This memo reports a search for the biaxial strain in the (100) plane at which NiPtSi2 (Pmn2_1) has a strain normal to the plane of -1.04 %, to within 0.20 %. All runs use PBE in VASP. Only the following settings can be checked: -1.6, -0.8, +0.8 and +1.6 %.

A first calculation at +1.6 % returns -2.05 %.

Current result: too low. It is known that a crystal that is stretched in a plane usually gets thinner across it. That points to +0.8 %, which gives -0.96 %.

That is within tolerance of the target, so the search stops here.